Here the pressure is varied until the lattice parameter b of BeSnTeC (I2_12_12_1) comes to 5.178 Å, allowing 0.003 Å either way. Each run is an r2SCAN calculation in VASP. Only the following settings can be run: 0, 1.5, 3 and 4.5 GPa.

A first run at 0 GPa comes out at 5.219 Å.

Here it helps to recall that pressure usually shortens the lattice parameters. The value is currently too high, so the next run uses 1.5 GPa and gives 5.198 Å.

From a straight line through the two most recent results, the target should be at about 2.9 GPa. The run at 3 GPa, as close as possible to that, gives 5.179 Å.

So 3 GPa does the job, giving 5.179 Å. That took three runs altogether.